The question here is at which thickness of a film with (110) faces the minimum direct gap of KCl (rock salt) reaches 5.173 eV, within 0.007 eV. I answered it with r2SCAN calculations in the unnamed code. I could run the calculations only at the following settings: 6.8, 11.3, 15.8 and 20.3 Å.

At 6.8 Å, the first calculation yielded 4.910 eV.

Since the first result, taken at the outermost setting, was too low, only one direction was left to explore. The next run used 11.3 Å and returned 5.117 eV.

The change was in the right direction but too small. A run at 15.8 Å gave 5.160 eV.

That step moved toward the target without reaching it. The next run, further on at 20.3 Å, gave 5.177 eV.

With this value inside the tolerance, I ended the search, having made four runs.